Search over biaxial strain in the plane normal to [001] for BaAg2GeS4 (I-42m): the band gap should come to 0.20 eV within 0.01 eV. Calculations: PBEsol, the unnamed code. Runs are limited to 0, +0.75, +1.5, +2.25 and +3 %.

Starting at 0 %, the result is 0.48 eV.

With the first run at one end of the range and its value too high, there is only one direction left to search. +0.75 % comes next and yields 0.40 eV.

Continuing in the same direction to +2.25 % gives 0.26 eV.

On a straight line through the last two runs, the target falls at about +2.89 %. The run at +3 %, closest to that, gives 0.21 eV.

That lies close enough to the target of 0.20 eV, and the search stops here after four runs.